We look for the pressure that brings the density of ZnSiN2 (R3m) to 4.952 g/cm³, within 0.020 g/cm³, using PBEsol calculations in the unnamed plane-wave code. The accessible settings are limited to 0, 5, 10 and 15 GPa.

A first run at 0 GPa yields 4.837 g/cm³.

10 GPa is chosen next, because the value is too low and pressure raises the density. It gives 5.076 g/cm³.

The last two runs give a linear estimate of about 4.8 GPa. At 5 GPa, the nearest available setting, the result is 4.962 g/cm³.

This lies within the tolerance of the target, so no further run is needed. Total: three runs.